Required strain along [100] under uniaxial stress for a target mean nearest-neighbour distance in Mn2CuIr (Pmmm)

Task: find the strain along [100] under uniaxial stress at which the mean nearest-neighbour distance of Mn2CuIr (Pmmm) reaches 2.6030 Å, within 0.0004 Å. Calculations use PBE in GPAW. Runs are possible at -2.4, -1.2, 0, +1.2 and +2.4 % only.

Start at 0 %. Result: 2.6010 Å. Current result: too low. From physics, stretching a crystal usually moves its atoms apart. So the search moves to +2.4 %. Result: 2.6044 Å. By a straight line through the last two results, the target lies at about +1.4 %. Closest setting: +1.2 %. It gives 2.6030 Å. The result is close enough to 2.6030 Å. The search ends here, after three runs.